Searching among crystals that contain scandium for a crystal with a chosen band gap

Which of 12 crystals that contain scandium has a band gap of 3.5 eV, to within 0.2 eV? The band gap is calculated for one candidate after another with AM05 in ABINIT. Relaxation of the structures had been done with PBEsol before this step. The mean atomic mass is already known for each candidate and is listed below.

| candidate | structure | mean atomic mass (u) |
|---|---|---|
| Sc2GeS4 | I-4m2 | 41.5 |
| Sc4AlInN6 | Cm | 33.8 |
| YSc4InN6 | Cm | 39.0 |
| ScGaO3 | R-3 | 32.5 |
| Sc3GaO6 | R3 | 30.1 |
| ScAlMgO4 | R3m | 22.9 |
| Sc2ZrAs2Se2 | Pmmm | 69.8 |
| ScGaCu2O4 | P-3m1 | 38.2 |
| Sc2GaInO6 | R-3 | 37.0 |
| La2YScBe4O10 | P1 | 33.8 |
| ScInO3 | R-3 | 41.6 |
| Sc2GaN3 | I4/mmm | 33.6 |

Guiding the choice is a rule from earlier results for crystals that contain scandium: as mean atomic mass rises, band gap mostly falls. For the first candidate, La2YScBe4O10, the band gap comes out at 4.2 eV. Since the result is above the target, ScGaCu2O4 is chosen next for its higher mean atomic mass of 38.2 u. Its result is 1.0 eV. Since the result is too low, Sc2GaInO6 is chosen next for its lower mean atomic mass of 37.0 u, and it gives 3.5 eV. At 3.5 eV, Sc2GaInO6 lies within the tolerance, so the search ends after three runs.